### Finding a crystal with a set band gap among crystals that contain indium

This search covers 11 crystals that contain indium. It looks for a band gap of 0.40 eV, within 0.04 eV. Each run is an r2SCAN calculation in VASP 6.6.1 for a single candidate.

For each candidate, the mean nearest-neighbour distance was calculated earlier. The table below collects these values.

```
candidate	structure	mean nearest-neighbour distance (Å)
Ga3InAs4	Amm2	2.4764
ScInCdC2	P-4m2	2.3950
In5Ag4AuSn2	Cm	2.9043
Y3Sc2InN6	P-3m1	2.3478
In4Cu5Sn	Cm	2.6234
AlInCdO4	Imma	2.0040
LiIn2Pt	Heusler	2.8359
InAu4Sn2Sb	I4/mmm	2.8231
InFeAsN	P3m1	2.0861
Al2Ga2InSb5	R3m	2.6802
Ga2InSbAsP	Pmn2_1	2.4787
```

Earlier results cover crystals that contain indium. Within this group, the band gap is mostly smaller when the mean nearest-neighbour distance is larger. This trend guides the next choice. The search starts with In5Ag4AuSn2. The calculated band gap is 0.00 eV. The value lies below the target. So the next candidate should have a smaller mean nearest-neighbour distance. Al2Ga2InSb5 is chosen, at 2.6802 Å. Its result is 0.26 eV. By a straight line through the last two points, the target needs a mean nearest-neighbour distance of about 2.5595 Å. Of the remaining crystals, In4Cu5Sn is closest with 2.6234 Å. It yields 0.00 eV. In4Cu5Sn did not bring the result closer. The mean nearest-neighbour distance is only a rough guide. Since the value is too low, ScInCdC2 follows. Its mean nearest-neighbour distance of 2.3950 Å is smaller. The calculation gives 0.60 eV. A straight line through the last two results puts the target at a mean nearest-neighbour distance of about 2.4711 Å. Among those left, Ga3InAs4 comes nearest, at 2.4764 Å. It gives 0.38 eV. This crystal matches the target of 0.40 eV. The search is complete after five runs.